# Choosing the biaxial strain in the plane normal to [001] that gives C (diamond) a wanted volume per atom

This search concerns C (diamond) and its volume per atom. The target is 5.63 Å³, with a tolerance of 0.02 Å³. The setting to vary is the biaxial strain in the plane normal to [001], and the runs use PBE in the unnamed plane-wave code. We can run calculations at the following settings only: -2.5, -1.5, -1, -0.5, 0, +0.5, +1, +1.5 and +3 %.

The search starts at +3 %. The result is 6.00 Å³. The current value is too high. From physics, stretching a crystal usually gives it more volume. The search therefore moves to +1.5 %. This run gives 5.85 Å³.

By a linear estimate, the target lies at about -0.70 %. We take the nearest available setting, -0.5 %. The result is 5.64 Å³. With 5.64 Å³ at -0.5 %, the target is met. The search took three runs.